B2PN (P-4m2): reaching a set lattice parameter c by adjusting share of P replaced by S

I am looking for the share of P replaced by S at which the lattice parameter c of B2PN (P-4m2) comes to 4.1040 Å (within 0.0010 Å), using PET-OMat-S in UPET 0.3.1. For this question I am limited to the settings 0, 6.25, 12.5 and 25 %, and I cannot place runs between them.

At 12.5 % I get 4.1101 Å. The result lies above the target. To find out which way to go, I added a run at 6.25 %, with a result of 4.1181 Å.

The last step went the wrong way. The next run, at 25 % on the opposite side, gives 4.1045 Å. This is within the tolerance, so I stopped the search after three runs.

Below is the full list of my runs up to this point, given in the order I ran them.

```
share replaced (%),c (Å)
12.5,4.1101
6.25,4.1181
25,4.1045
```